This search asks which of 16 crystals of space group Cmmm that contain nitrogen has a density of 7.0 g/cm³ to within 0.3 g/cm³. Candidates are calculated one by one with PBE, using VASP. Each candidate's mean atomic mass is available in advance, as listed below.

| candidate | mean atomic mass (u) |
|---|---|
| Ti4CN | 36.25 |
| Sc2AlInN4 | 35.97 |
| Ga3AlN4 | 36.52 |
| AlIn3N4 | 53.43 |
| Hf2TiTaN4 | 80.23 |
| Zr3HfC2N2 | 63.02 |
| ZrHf2TiN4 | 69.01 |
| Hf3TiN4 | 79.92 |
| Sc4AlInN6 | 33.81 |
| Zr4CN3 | 52.37 |
| ZrTiN | 51.03 |
| Cd2Co2N | 71.34 |
| YAl2InN4 | 39.21 |
| Zr2Hf2CN3 | 74.18 |
| TaNb3N4 | 64.46 |
| HfSiN | 73.53 |

For crystals of space group Cmmm that contain nitrogen, earlier results suggest that the mean atomic mass and the density tend to rise together. That helps in choosing which candidate to try.

The first candidate is HfSiN, and its density comes out as 8.8 g/cm³.

Too high, so we pick a lower mean atomic mass. For Zr3HfC2N2, with 63.02 u, we get 8.4 g/cm³.

This is too high, so we go to a crystal with a lower mean atomic mass: Zr4CN3, whose mean atomic mass is 52.37 u. It gives 7.0 g/cm³.

This is the crystal we were after, which ends the search after three runs.